Tuning the mean nearest-neighbour distance of Al3AsP2 (P3m1) by pressure

To find out which pressure brought the mean nearest-neighbour distance of Al3AsP2 (P3m1) to 2.378 Å (within 0.002 Å), I did a series of calculations in UPET with PET-MAD-S 1.6. Only the settings 0, 1, 2 and 4 GPa were available for runs, so I could not check anything in between.

My first run was at 0 GPa. It gave 2.385 Å. With the result too high, I used the fact that pressure usually brings the atoms closer together to pick the side of the next step. 2 GPa gave 2.365 Å. Drawing a straight line through the last two results put the target at roughly 0.7 GPa, so I ran the closest available setting, 1 GPa. It gave 2.374 Å. The target of 2.378 Å could not be reached with the available settings. It sat between the results for the adjacent settings 0 GPa and 1 GPa, neither of which was within the tolerance. 1 GPa was the closer one, at 2.374 Å, and linear interpolation suggested about 0.6 GPa.